# Screening crystals that contain manganese for a target Fermi velocity

Among 9 crystals that contain manganese, the aim is a Fermi velocity of 3.3 ×10⁵ m/s within 0.1 ×10⁵ m/s. Candidates are calculated one after another with PBE in VASP.

For each candidate, earlier calculations provide the mean nearest-neighbour distance:

| candidate | mean nearest-neighbour distance (Å) |
|---|---|
| MnCo2Ni (Pmm2) | 2.462 |
| MnFe2Si (Heusler) | 2.418 |
| MnNi2Au (Pmm2) | 2.519 |
| MnCo2Ni (P4mm) | 2.464 |
| MnFeCo2 (Immm) | 2.445 |
| Mg2MnIn (Heusler) | 2.967 |
| MnFeTe2 (P-3m1) | 2.672 |
| MnCrBi2 (P-3m1) | 2.873 |
| MnAuSn (half-Heusler) | 2.759 |

Since earlier results for crystals that contain manganese show a higher Fermi velocity mostly where the mean nearest-neighbour distance is larger, the candidates are chosen with this in mind.

The search begins with MnCo2Ni (Pmm2), which gives 1.8 ×10⁵ m/s. For MnFeTe2, chosen for its larger mean nearest-neighbour distance of 2.672 Å after a result that was too low, the calculation gives 3.6 ×10⁵ m/s. The next candidate, MnNi2Au, has a smaller mean nearest-neighbour distance (2.519 Å), as the last result was too high. It gives 2.4 ×10⁵ m/s. Search outcome: the results so far and the rule guiding the search indicate that the wanted crystal should have a mean nearest-neighbour distance between 2.519 Å and 2.672 Å. None of the untried candidates falls in that range. The closest value found was that of MnFeTe2, at 3.6 ×10⁵ m/s, after three runs.